Here's the question. At what pressure does the mean nearest-neighbour distance of LaHfNO2 (Pmma) reach 2.116 Å, within 0.002 Å? We answer it with MACE-MPA-0+D3(BJ) calculations in MACE. The choices are 0, 3, 6, 9 and 12 GPa. Those are the only settings we can run.

First run: 0 GPa. Result: 2.143 Å. The last value was too high. We know pressure usually brings the atoms closer together. That tells us the side to search. 6 GPa is next, and it gives 2.124 Å. Draw a straight line through the last two runs. It hits the target at about 8.5 GPa. The nearest setting we can use is 9 GPa. There we get 2.115 Å. That is inside the tolerance. We end the search after three runs.

Here is the full list of runs, in the order they were done.

| pressure (GPa) | mean nearest-neighbour distance (Å) |
|---|---|
| 0 | 2.143 |
| 6 | 2.124 |
| 9 | 2.115 |